# Which strain along [1-100] under uniaxial stress gives BN (P6_3/mmc) the wanted minimum direct gap

For BN (P6_3/mmc), the strain along [1-100] under uniaxial stress is changed until the minimum direct gap comes to 4.862 eV, within 0.007 eV. Method: HSE06@PBE. Program: GPAW 26.7.0. Geometries were not relaxed here. They were taken from a relaxation with rev-vdW-DF2. Runs are available only at -1, 0, +1 and +2 %.

First run: -1 %, giving 4.878 eV.

First run: extreme setting, value too high. Remaining settings lie on one side. Run at 0 % gives 4.842 eV.

The search ends without a match. -1 % and 0 % are neighbours, and 4.862 eV falls between their results. Neither is close enough. Closest: -1 % at 4.878 eV. Linear interpolation puts the target near -0.6 %.